We want to find, among 16 crystals that contain fluorine, one with a minimum direct gap of 3.36 eV, give or take 0.30 eV. Candidates are calculated one after another with TPSS in VASP 6.6.1. For every candidate, the mean atomic mass is known in advance and is listed below.

| candidate | structure | mean atomic mass (u) |
|---|---|---|
| CuPF4 | R-3m | 28.42 |
| SrZnPF | P4/nmm | 50.74 |
| ZrHfN2F2 | P-4m2 | 55.95 |
| HfSnN2F2 | P-4m2 | 60.53 |
| Sr2Cu2SeSF2 | P4mm | 56.42 |
| KHgF3 | cubic perovskite | 59.34 |
| KMgF3 | cubic perovskite | 24.08 |
| Rb2NaAlF6 | Fm-3m | 33.49 |
| KCdF3 | cubic perovskite | 41.70 |
| CuBiF4 | R-3m | 58.09 |
| SrZnNF | P4/nmm | 46.50 |
| Rb2AlAuF6 | Fm-3m | 50.89 |
| MgF2 | rutile | 20.77 |
| BaGeF6 | R-3m | 40.49 |
| Sr2Li2SeSF2 | P4mm | 42.27 |
| HfTeF2 | P4/mmm | 86.02 |

Earlier results for crystals that contain fluorine show that those with a higher mean atomic mass mostly have a smaller minimum direct gap, which guides the choice.

The first candidate is Rb2AlAuF6, and its minimum direct gap comes out as 1.49 eV. This is below the target, so we move to a crystal with a lower mean atomic mass, namely BaGeF6 (40.49 u), which gives 6.15 eV. The linear estimate from the last two results is a mean atomic mass of about 46.72 u. The closest remaining candidate is SrZnNF, at 46.50 u, which gives 1.30 eV. From a straight line through the last two results, the mean atomic mass we want is about 43.95 u. The nearest remaining candidate is Sr2Li2SeSF2 (42.27 u), giving 3.42 eV. This is the crystal in question, found after four runs.